Exercise: choosing from crystals of three elements by minimum direct gap

We searched among 13 crystals of three elements for one with a minimum direct gap of 1.582 eV, within 0.200 eV, calculating the minimum direct gap of one candidate at a time with B3LYP in PySCF 2.15.1. The structures used here had first been relaxed with a different method, PBEsol.

The known mean atomic mass of each candidate is given below.

| candidate | mean atomic mass (u) |
|---|---|
| AlGa2P3 (P3m1) | 43.2 |
| LiSbS2 (P-3m1) | 48.2 |
| ScAgSe2 (P-3m1) | 77.7 |
| CdPbTe2 (R3m) | 143.7 |
| LaScO3 (P3m1) | 46.4 |
| LaAlO3 (P3m1) | 42.8 |
| CdHg2Se3 (Imm2) | 125.1 |
| Cd2TeSe (P-4m2) | 107.8 |
| Pb4SeS3 (Pm) | 125.5 |
| ScCuS2 (P3m1) | 43.2 |
| AlInP2 (P3m1) | 50.9 |
| Cd2HgSe3 (P3m1) | 110.4 |
| Cs3I2Br (I4/mmm) | 122.1 |

The choice was guided by earlier results for crystals of three elements: among them, a higher mean atomic mass mostly came with a smaller minimum direct gap. A first run was made for AlGa2P3, giving 3.208 eV. Being too high, the result led to the choice of ScAgSe2, a crystal with a higher mean atomic mass of 77.7 u, which yielded 2.220 eV. Drawing a straight line through the last two results, we estimated that the target lay at a mean atomic mass of about 100.0 u. The closest remaining candidate was Cd2TeSe (107.8 u), which gave 1.567 eV. With 1.567 eV, Cd2TeSe met the target of 1.582 eV, after three runs.